Screening crystals of three elements for a target elastic constant C33

This memo reports a search among 10 crystals of three elements for one with an elastic constant C33 of 644.64 GPa, to within 10.00 GPa. Candidates are calculated one after another with PET-OMAD-S using UPET 0.3.1. For each candidate, the volume per atom is already known from earlier calculations:

```
candidate	structure	volume per atom (Å³)
CaPbS2	P4/mmm	24.2
LaOs2Si2	I4/mmm	17.6
TiWN2	P-6m2	9.7
AlIn4N5	R3m	14.5
TiTa2Al	P4/mmm	16.8
TaNbRh6	P4/mmm	14.2
ZnCu6Ge	P-6m2	12.0
Hg2SeS	P-4m2	27.0
NbAl2Ru3	P4/mmm	14.0
Tl3I2Br	P4/mmm	33.5
```

Among crystals of three elements, a larger volume per atom has mostly gone with a lower elastic constant C33 in earlier results, and the search uses this as a guide. The first candidate is Tl3I2Br, and its elastic constant C33 comes out as 37.29 GPa. Since the result falls short, TiWN2 is chosen for its smaller volume per atom of 9.7 Å³. Result: 644.92 GPa. Since this crystal fits, the search stops after two runs.